We search for the biaxial strain in the (001) plane that brings the in-plane stress of SnSiO4 (P2_1/c) to −11.104 GPa within 1.000 GPa, using PBEsol in VASP 6.6.1. Runs are available at -2.4, -1.2, +1.2 and +2.4 % and at no other setting.

At −1.2 %, the first calculation yields −5.137 GPa. It is known that more stretching needs more tensile stress. As the present result is too high, the search continues with −2.4 % and finds −10.877 GPa. This falls inside the tolerance, and no further run is needed.